We search for the thickness of a film with (010) faces that brings the band gap of Pb2O3 (Cmcm) to 1.14 eV within 0.03 eV, using vdW-DF2 in SIESTA 5.4.2. A prior PBEsol relaxation fixes the structures used here. The setup permits calculations at 5.5, 11.1, 16.6 and 22.2 Å and at no other settings.

The first run, at 5.5 Å, gives 1.61 eV. The search opens at the extreme end of the range, and the result there is too high. That leaves settings on one side only. We run 11.1 Å next and obtain 1.16 eV. This is close enough to 1.14 eV to meet the tolerance, so no further runs follow.